At which pressure would the maximum zone-centre phonon frequency without LO shift of Si3Ge (P2_1/m) come to 487 cm⁻¹, within 1 cm⁻¹? This was determined by PBE calculations in VASP. Only the settings 0, 1.5, 3 and 4.5 GPa were available for the runs.

At 4.5 GPa, the first run gave 514 cm⁻¹. A value that was too high came from the first run, which had used the setting at the end of the range. The search therefore continued with 1.5 GPa on the only side left, and this run gave 496 cm⁻¹. A straight line through the last two runs reached the target at about 0.0 GPa. The nearest setting available was 0 GPa, which gave 487 cm⁻¹. This met the tolerance, and no further runs were needed. In total, three runs were made.